# Search among crystals that contain bromine for a target static permittivity

This section searches 11 crystals that contain bromine for a static permittivity of 4.0, within 0.3. Each candidate is calculated in turn with PBE+D3(BJ) in the unnamed plane-wave code.

Earlier calculations give the band gap for every candidate. They are listed below.

```
candidate,structure,band gap (eV)
Sc2Br3Cl3,R3,3.05
Sc2I3Br3,R3,2.05
Au2BrCl,I4_1md,1.60
Be2I3Br,Cm,4.08
Be2IBr3,Cm,4.87
Al2PBrCl2,P2/m,1.93
Sc2Br3F3,R3,3.03
BiBr3,P2_1/c,2.69
BeBr2,Ibam,5.34
AlBr3,C2/m,3.57
Sc2H3Br3,R32,1.87
```

Among crystals that contain bromine, a larger band gap mostly goes with a lower static permittivity. The search uses this to pick candidates.

The first candidate is BiBr3. Its static permittivity comes out as 11.5. This result is too high. A crystal with a larger band gap is therefore next. This is BeBr2, with a band gap of 5.34 eV. It gives 4.1. This value is close enough to the target. No further crystal is checked.